Which strain along [0001] under uniaxial stress brings the mean nearest-neighbour distance of GaAlP2 (P3m1) to 2.3645 Å, within 0.0006 Å? r2SCAN calculations in VASP 6.6.1 give the answer. We can run at -1.6, -0.8, 0, +0.8 and +1.6 % only.

At 0 %, the first run gives 2.3626 Å. The current result is too low. This points to +1.6 %, because stretching a crystal usually moves its atoms apart, and the run at +1.6 % gives 2.3666 Å. From the last two runs, a straight line points to about +0.76 %. Running at the nearest setting, +0.8 %, gives 2.3646 Å. This is within tolerance of the target, so the search ends.

Below are all runs from this page, in the order they were made.

```
strain (%)  mean nearest-neighbour distance (Å)
0                                        2.3626
1.6                                      2.3666
0.8                                      2.3646
```